Setting the strain along [001] under uniaxial stress to get the target volume per atom for Sn3Te2Se (I4/mmm)

I wanted to find the strain along [001] under uniaxial stress at which Sn3Te2Se (I4/mmm) has a volume per atom of 30.717 Å³ (tolerance 0.020 Å³), so I ran VASP 6.6.1 with MS-B86bl at several settings. The settings available to me are 0, +0.5, +1 and +1.5 %, and nothing in between.

At 0 %, the first result was 30.436 Å³. The value so far was too low. Since stretching a crystal usually gives it more volume, I knew which side to go to, and the next run at +0.5 % gave 30.572 Å³.

From a linear estimate based on the last two results, the target should lie near +1.03 %. I ran the closest available setting, +1 %, and got 30.710 Å³. That falls within the tolerance, so I did not need further runs. It took three runs in all.